For AuPd (R-3m), we search for the biaxial strain in the (11-20) plane that yields a strain normal to the plane of -2.876 % within 0.400 %, running PET-OMAD-S calculations in UPET. We restrict the runs to -3, -1.5, +1.5 and +3 %, and no intermediate settings are computed.

Starting at -3 %, we find 4.385 %. The current result is too high, and a crystal that is stretched in a plane usually gets thinner across it. The next run therefore uses -1.5 % and yields 2.001 %. From the last two runs, a linear estimate gives about +1.6 %. The nearest setting we can use is +1.5 %, which yields -1.625 %. The two most recent runs define a straight line that meets the target at about +2.5 %. The run at +3 %, the nearest available setting, gives -2.853 %. The value now falls within the tolerance, which ends the search after four runs.